I want the shear strain between [001] and [110] at which the minimum direct gap of SiC (zinc blende) reaches 6.2 eV, within 0.1 eV. I calculate it with PBE0 in VASP. All structures had been relaxed with PBEsol first. I have no settings other than 0, +1.8, +3.6 and +5.4 % to work with.

The first run, at 0 %, gives 6.5 eV. I started at one end of the available settings and the value was too high. Every remaining setting lies on one side. With +1.8 % the value is 6.4 eV.

A linear estimate gives about +5.4 %. I take +5.4 %, the nearest setting, and get 6.0 eV. Drawing a straight line through the last two results, I expect the target at about +3.6 %. At +3.6 %, the nearest setting, the result is 6.2 eV. That is within the tolerance, so I stop here.